# Finding a crystal with a chosen bulk modulus among crystals of space group Imm2

This section searches 14 crystals of space group Imm2 for a bulk modulus of 157.9 GPa within 10.0 GPa. Each candidate is calculated in turn with PET-OMat-S in UPET 0.3.1. The table below collects the mean nearest-neighbour distance of every candidate from earlier calculations.

```
candidate,mean nearest-neighbour distance (Å)
TiWAs2,2.57
MnZnCdSe3,2.55
Hg5Te4Se,2.81
CoNiCu,2.49
Hf2NbCN2,2.24
Al3GaSbAs3,2.51
MgHg2S3,2.51
ZrHf2CN2,2.27
Ta5CrC3N3,2.05
TiNb3N4,2.21
V4Fe4N,2.04
VMoSn2O8,2.01
GeSn5C4,2.26
Cd2HgSeS2,2.60
```

Earlier results establish a rule that holds for crystals of space group Imm2: as the mean nearest-neighbour distance rises, the bulk modulus mostly falls. This rule steers the search. The first candidate is CoNiCu, and its bulk modulus comes out as 179.8 GPa. Since the result is too high, the next candidate has a larger mean nearest-neighbour distance. We choose TiWAs2 (2.57 Å) and obtain 154.6 GPa. This crystal is the one the search looks for, so it ends here.